Effective electron mass across crystals that contain silicon: finding a match to the target

The question is which of 12 crystals that contain silicon has an effective electron mass of 0.377 mₑ, within 0.010 mₑ. The effective electron mass is calculated for one candidate at a time with PBE+D3(BJ) in VASP. Here are the values of band gap for the candidates, all from earlier calculations:

| candidate | structure | band gap (eV) |
|---|---|---|
| ZnSiN2 | P3m1 | 0.7 |
| SiGe3C2O4 | C2 | 1.7 |
| Mg2SiSe6S | R3 | 0.9 |
| MgIn2SiO6 | P-6m2 | 0.5 |
| SiGe2SnO8 | P1 | 3.1 |
| HfSiGe2O8 | Pmm2 | 2.5 |
| SiPbN2 | R3m | 1.1 |
| BaSiN2 | R3m | 0.8 |
| SiGePb2C4 | P3m1 | 0.3 |
| SiS2 | P4_2/nmc | 1.5 |
| Ga2CdSiO6 | P-3m1 | 0.4 |
| SiO2 | P6_222 | 5.6 |

Since earlier results for crystals that contain silicon show that a larger band gap mostly comes with a larger effective electron mass, that relation is used to decide which candidate to try.

The first candidate is ZnSiN2, and its effective electron mass comes out at 0.232 mₑ.

The result is too low, so a crystal whose band gap is larger comes next. That is SiS2 (1.5 eV), which gives 0.380 mₑ.

That matches the target of 0.377 mₑ, and the search ends after two runs.